## Finding the share of Co replaced by Ni that gives MnAlCo2 (Heusler) a chosen density of states near the Fermi level

The goal here is to find the share of Co replaced by Ni at which MnAlCo2 (Heusler) has a density of states near the Fermi level of 0.61 states/eV per atom, within 0.01 states/eV per atom. We answer this with PBEsol, using the unnamed plane-wave code. You may choose only among 0, 6.25, 12.5 and 25 %, since no other settings can be run.

At 25 %, the first run gives a value of 0.51 states/eV per atom.

The first run used a setting at one end of the range, and its value came out too low. Only settings on one side remain, so the next run uses 12.5 %. It gives 0.56 states/eV per atom.

A linear estimate from the last two runs puts the target near 0.0 %. The nearest setting we can use is 0 %. It gives 0.72 states/eV per atom.

From the last two runs, a linear estimate gives about 8.6 %. The run at 6.25 %, the nearest setting available, yields 0.61 states/eV per atom.

This meets the tolerance, and the search finishes.